The aim of this part was to find the strain along [0001] under uniaxial stress at which the volume per atom of CuAuSn2 (P-3m1) reached 20.50 Å³, within 0.01 Å³. To answer this, calculations were run with PBEsol in GPAW. We were able to run the calculations at 0, +1.2, +2.4 and +3.6 % and at no other settings.

The first setting tried was 0 %, and the result was 20.33 Å³.
At this point the value was too low. From physics, stretching a crystal usually gives it more volume. Following this, +1.2 % was run next and gave 20.42 Å³.
A linear estimate based on the last two runs gave about +2.3 %. The run at the nearest available setting, +2.4 %, gave 20.50 Å³.
This met the target of 20.50 Å³ within the tolerance, so the search was complete.